# Target density among crystals of space group R-3m

It is to be determined which of 9 crystals of space group R-3m reaches a density of 13.68 g/cm³, with a tolerance of 0.40 g/cm³. The calculations are run one candidate at a time in MACE, with MACE-MPA-0. For each candidate, the mean atomic mass is known beforehand. These values are listed here.

| candidate | mean atomic mass (u) |
|---|---|
| Mg3ZnGe2O8 | 29.4 |
| RbKCu2O3 | 42.8 |
| MgTl2N2 | 92.2 |
| TaCrC2 | 64.2 |
| SrCeH6 | 29.2 |
| Ta4CoRuMo2 | 134.5 |
| Nb4VC5 | 48.3 |
| Zr3TiN4 | 47.2 |
| Hf3Ta5C8 | 96.0 |

Earlier results for crystals of space group R-3m show that those with a higher mean atomic mass mostly have a higher density. This was used to guide the choice of candidates.

First, RbKCu2O3 is tried, giving 2.78 g/cm³. The value lies below the target, and a candidate with a higher mean atomic mass is taken: Ta4CoRuMo2 (134.5 u), which gives 14.00 g/cm³. The search is complete at this point. The crystal sought is this one, found after two runs.